The goal here is to find the biaxial strain in the (001) plane at which RbH (rock salt) has a mean nearest-neighbour distance of 2.9247 Å, within 0.0040 Å. We answer this with PBEsol, using GPAW 26.7.0. The set of allowed settings is limited to -3, -2, -1 and 0 %.

At 0 %, the first run gives a value of 2.9533 Å.

At this point the value is too high. It is known that stretching a crystal usually moves its atoms apart, so the search moves to -2 %. The result there is 2.8942 Å.

The last two runs define a straight line, which crosses the target at about -1.0 %. At -1 %, the nearest available setting, the result is 2.9238 Å.

That is close enough to 2.9247 Å, and no further runs are needed.